Setting the electron affinity of Ge (diamond) by thickness of a hydrogen-capped film with (001) faces

Which thickness of a hydrogen-capped film with (001) faces gives Ge (diamond) an electron affinity of 3.870 eV? A deviation of up to 0.030 eV is accepted. The electron affinity is calculated with PBE in VASP. The choice of setting is limited to 4.3, 7.2, 10.1 and 13 Å.

The first run, at 7.2 Å, gives 3.677 eV.

That is too low. One run does not show which way to go, so we try 13 Å. This gives 4.027 eV.

The target lies between the results at 7.2 Å and 13 Å. So we try 10.1 Å, between them. It gives 3.890 eV.

That is within the tolerance, so no further run is needed. Total: three runs.

Here are all the runs, in the order they were done.

| thickness (Å) | electron affinity (eV) |
|---|---|
| 7.2 | 3.677 |
| 13 | 4.027 |
| 10.1 | 3.890 |